Using PBEsol in VASP, we calculate the transverse strain of CrB2 (P6/mmm) at several values of the strain along [0001] under uniaxial stress until it reaches 0.141 %, within 0.020 %. Here the available settings are -1, -0.5, +0.5 and +1 %, and results exist for no others.

We begin at +0.5 % and obtain -0.092 %. We know that a crystal that is stretched in one direction usually shrinks across it. With the value so far too low, this tells us to continue with -1 %, and that run yields 0.186 %. Since the results at -1 % and +0.5 % bracket the target, we choose -0.5 %, which lies between them, and obtain 0.092 %. The search therefore stops without success. The results for -1 % and -0.5 %, two neighbouring settings, enclose 0.141 %, but neither is within the tolerance. We report -1 % as the closest, with 0.186 %, and note that a straight line between the two results reaches the target at about -0.76 %.